The question is which of 9 crystals of space group P4mm reaches a density of states near the Fermi level of 0.30 states/eV per atom, within 0.02 states/eV per atom. We answer it by calculating one candidate after the other with WC in GPAW. The crystal structures used here had been relaxed beforehand with r2SCAN. Each candidate's mean atomic mass is already available. The table below collects these values.

| candidate | mean atomic mass (u) |
|---|---|
| TiNbCu2 | 67.0 |
| Hf3TiCN3 | 79.7 |
| Ca4InBi | 80.7 |
| Ca4SnBi | 81.3 |
| Ba2VSbN4 | 62.9 |
| TiCo3Ru3Mo | 78.0 |
| MgCdCu2O4 | 41.0 |
| Ca4AlBi | 66.0 |
| Ba2VBiN4 | 73.8 |

A useful guide comes from earlier results for crystals of space group P4mm. Those with a higher mean atomic mass mostly have a higher density of states near the Fermi level, so we pick candidates with this in mind.

1. The first candidate is Ca4SnBi, and its density of states near the Fermi level comes out as 0.75 states/eV per atom.
2. The value lies above the target. Moving to a lower mean atomic mass, we calculate Ba2VSbN4, whose mean atomic mass is 62.9 u, and get 0.29 states/eV per atom.

This is the crystal we were looking for, and the search ends here after two runs.